The question considered here is which pressure brings the band gap of WO3 (Pbcn) to 1.52 eV, to within 0.01 eV. It is answered by calculations in the unnamed code with PBEsol. Runs were possible at 0, 4, 8 and 12 GPa only, and the discussion below is confined to these settings.

Beginning at 0 GPa, the first run returns 1.40 eV.

An extreme setting was chosen for the first run, and the result falls short of the target. Consequently the search is confined to one side of the range. The next run, at 4 GPa, returns 1.51 eV. The deviation from the target is within the tolerance. The search is accordingly complete after two runs.